### Al2AsP (R3m): setting the volume per atom by changing the biaxial strain in the (11-20) plane

At which biaxial strain in the (11-20) plane does the volume per atom of Al2AsP (R3m) reach 20.88 Å³, within 0.05 Å³? Calculations with PBE+D3(BJ) in GPAW answer this. Only the values -3.6, -2.4, -1.2 and 0 % can be sampled in the calculations.

A first run at 0 % yields 21.52 Å³. The last value was too high. It is known that stretching a crystal usually gives it more volume. This points to -2.4 % as the next setting. The run gave 20.85 Å³. This is within the tolerance of the target. The search ends here.